### Searching crystals that contain magnesium for a set mean nearest-neighbour distance

The task was to find, among 9 crystals that contain magnesium, one whose mean nearest-neighbour distance was 1.92 Å within 0.04 Å. Candidates were calculated one at a time with PBEsol in VASP 6.6.1. The known mean atomic mass of all candidates is given below.

| candidate | mean atomic mass (u) |
|---|---|
| Mg2AuAs (Heusler) | 80.13 |
| MgZnFe2F10 (C2) | 27.95 |
| KNdMgHg (F-43m) | 102.06 |
| MgZn4CdO6 (R3) | 41.19 |
| Mg3SbP (Cmme) | 45.13 |
| MgZn2CdO4 (P1) | 41.43 |
| Mg2ZnHgTe3Se (Pm) | 97.04 |
| KMgBO3 (P6_3/mmc) | 20.37 |
| MgHg2Te2S (P3m1) | 118.79 |

Earlier results for crystals that contain magnesium showed that those with a higher mean atomic mass mostly had a larger mean nearest-neighbour distance, and this guided the choice.

1. For the first candidate, MgHg2Te2S, the mean nearest-neighbour distance came out as 2.64 Å.
2. Since the result was too high, we chose Mg2AuAs, with a lower mean atomic mass of 80.13 u. It gave 2.87 Å.
3. Against the rule, the result for Mg2AuAs was further from the target. Factors other than the mean atomic mass played a part, and the search went on. To bring the value down, we picked KMgBO3, with a lower mean atomic mass of 20.37 u, and obtained 1.72 Å.
4. A straight line through the last two results put the target at a mean atomic mass of about 30.76 u. Of those left, MgZnFe2F10 came nearest, at 27.95 u, and gave 1.92 Å.

This was the crystal the search had been looking for, found after four runs.